Which of 10 crystals of space group P-6m2 has an elastic constant C12 of 22.9 GPa, within 5.0 GPa? This was determined by calculating the elastic constant C12 of one candidate at a time in VASP with PBE. Earlier calculations provide mean nearest-neighbour distance for all candidates, as summarised below.

| candidate | mean nearest-neighbour distance (Å) |
|---|---|
| CsBa2AsCl2 | 3.3821 |
| Y2MgTe4 | 2.8831 |
| ScAlIn2O6 | 2.0229 |
| Tl3I2Br | 3.4829 |
| Ga2InCuO4 | 2.0010 |
| Ta2SeC | 2.3924 |
| Cs3IBr2 | 3.7498 |
| Sr2TlAsI2 | 3.3450 |
| MgSc2SiO6 | 1.8897 |
| Ni2SbAs | 2.4941 |

Previous results on crystals of space group P-6m2 were used as a guide. For these, a larger mean nearest-neighbour distance has mostly been accompanied by a lower elastic constant C12.

1. For ScAlIn2O6, taken as the first candidate, 146.7 GPa is obtained.
2. This is too high, so a crystal with a larger mean nearest-neighbour distance is taken next: Sr2TlAsI2, with a mean nearest-neighbour distance of 3.3450 Å. It gives 16.9 GPa.
3. Too low a value is obtained, so the search moves to a smaller mean nearest-neighbour distance. Y2MgTe4, at 2.8831 Å, gives 34.4 GPa.

No crystal meeting the criterion was identified in three runs. The required mean nearest-neighbour distance is estimated to lie between 2.8831 Å and 3.3450 Å, judging from the results obtained and the rule followed in the search. None of the candidates not yet computed has a value in that range. The best result was recorded for Sr2TlAsI2: 16.9 GPa.